Number of layers needed for a target band gap in SnSe2 (CdI2 type)

Target: a band gap of 0.544 eV for SnSe2 (CdI2 type), within 0.010 eV. Setting varied: number of layers. Method: LDA in SIESTA. Structure relaxation was done with PBE+D3(BJ) prior to the calculations listed here. Values are available at 1, 2, 3 and 5 layers. Other settings have no entries.

The first run, at 1 layer, gives 0.710 eV.
The first result, from an end setting, was too high. Settings on one side are all that is left. We try 3 layers next. The result is 0.544 eV.
That is within the tolerance. In total the search took two runs.